## Matching a wanted volume per atom among crystals of two elements

Which of 12 crystals of two elements has a volume per atom of 19.99 Å³, to within 0.90 Å³? We calculate the volume per atom with PBE+D3(BJ) in the unnamed code, one candidate at a time.

For every candidate the mean atomic mass is known beforehand, and we list it below.

```
candidate    structure  mean atomic mass (u)
InSe       zinc blende                 96.90
RuSe2         P6_3/mmc                 86.34
InS              P-6m2                 73.44
TiBr3              R-3                 71.89
MoN            WC type                 54.98
InSe         NiAs type                 96.90
CdSe         rock salt                 95.69
GaTe            P6_3mc                 98.66
BiI           P6_3/mmc                167.94
MnS             P4/nmm                 43.50
TiO2          I4_1/amd                 26.62
GaS          NiAs type                 50.89
```

We let earlier results for crystals of two elements guide the choice. In those, a higher mean atomic mass mostly came with a larger volume per atom. First we calculate InSe (zinc blende) and find 34.40 Å³. Too high, then, and so the next candidate should have a lower mean atomic mass. We take MnS (43.50 u) and find 16.10 Å³. Joining the last two results by a straight line, we expect the target at a mean atomic mass near 54.85 u. The closest remaining candidate is MoN (54.98 u), which gives 9.96 Å³. The result for MoN moved away from the target, against the rule of thumb, so the mean atomic mass is not all that counts. We continue the search. We fall short of the target, so the next candidate is CdSe, with a higher mean atomic mass of 95.69 u. Its result is 22.58 Å³. The last two results, joined by a straight line, reach the target at a mean atomic mass of roughly 87.34 u. RuSe2, with 86.34 u, is the nearest candidate left, and its result is 19.61 Å³. This value is within the tolerance, so this crystal is the one we wanted.